### Tuning the phonon-limited hole mobility at 300 K of Zn2TeS (P-4m2) through the biaxial strain in the (001) plane

The goal is to find the biaxial strain in the (001) plane at which the phonon-limited hole mobility at 300 K of Zn2TeS (P-4m2) comes to 181.74 cm²/(V s), give or take 4.00 cm²/(V s). The tool for this is PBEsol, run in Quantum ESPRESSO 7.5. For the mobility, the bands were fitted to HSE06 in VASP, and the electron–phonon couplings come from a GGA in Quantum ESPRESSO. Runs were possible at a fixed set of values, namely 0, +1.2, +2.4 and +3.6 %.

The first run, at +2.4 %, gives 136.34 cm²/(V s). So far the value is too low. To learn which way to move, we also run at 0 %. That gives 183.85 cm²/(V s). It lies within the tolerance of the target. No further run is needed. An exact 181.74 cm²/(V s) would lie at about +0.11 %, if we interpolate between the runs.